## The biaxial strain in the (001) plane that brings CsFeS2 (Immm) to the wanted in-plane stress

The question is at which biaxial strain in the (001) plane the in-plane stress of CsFeS2 (Immm) reaches 1.1 GPa, within 0.1 GPa. I answer it with PBE calculations in Quantum ESPRESSO 7.5. Keep in mind that the setup allows -3, -1.5, +1.5 and +3 % and nothing else.

The first run, at +1.5 %, gives 0.6 GPa. The value so far is too low. Since more stretching needs more tensile stress, I move to +3 %, which gives 1.1 GPa. It falls within the tolerance, which ends the search after two runs.